Task: among 12 crystals that contain gallium, find one with a band gap of 4.3 eV, within 0.2 eV. The band gap is calculated one candidate at a time with HSE06 in VASP 6.6.1. The crystal structures were relaxed beforehand with r2SCAN. The mean atomic mass is already known for every candidate:

| candidate | structure | mean atomic mass (u) |
|---|---|---|
| Ga4SbAs3 | R3m | 78 |
| ScGaO3 | Pnma | 33 |
| Ga3AlN4 | C2/m | 37 |
| Ga2InSbAs2 | P3m1 | 88 |
| Ga4B2SbAsP4 | C222 | 52 |
| ScAlGa2O6 | P-6m2 | 31 |
| Al3Ga2Sb5 | R3m | 83 |
| LiGaO2 | P6_3/mmc | 27 |
| Ga6In6Sb9AsP2 | P1 | 97 |
| GaCu2AgSe4 | I-42m | 78 |
| Ga4Bi3Sb | P-43m | 128 |
| Al2Ga3N5 | I-4m2 | 33 |

For crystals that contain gallium, a higher mean atomic mass has mostly come with a smaller band gap in earlier results, and the choice uses this.

The first candidate is Al2Ga3N5. Its band gap comes out as 3.9 eV.

To bring the value up, the next candidate has a lower mean atomic mass: LiGaO2 (27 u). It returns 4.4 eV.

The search ends here, after two runs. This crystal is the one sought.